### Finding the biaxial strain in the (001) plane that gives Ti2CuS4 (spinel) its wanted volume per atom

The task: find the biaxial strain in the (001) plane that gives Ti2CuS4 (spinel) a volume per atom of 18.109 Å³, within 0.030 Å³. We use PBE in VASP 6.6.1. The available runs use -2, -1, 0, +1 and +2 %, and nothing lies in between.

At -2 %, the first calculation yields 17.615 Å³. The current result is too low. Since stretching a crystal usually gives it more volume, the next run moves to 0 %, which gives 17.960 Å³.

Drawing a straight line through the last two results, we expect the target at about +0.9 %. The closest setting we can use is +1 %, which yields 18.122 Å³. This lies within the tolerance, so the search stops after three runs.

The table lists each of these runs in turn, from first to last.

```json
[
  {"strain (%)": -2, "volume per atom (Å³)": 17.615},
  {"strain (%)": 0, "volume per atom (Å³)": 17.960},
  {"strain (%)": 1, "volume per atom (Å³)": 18.122}
]
```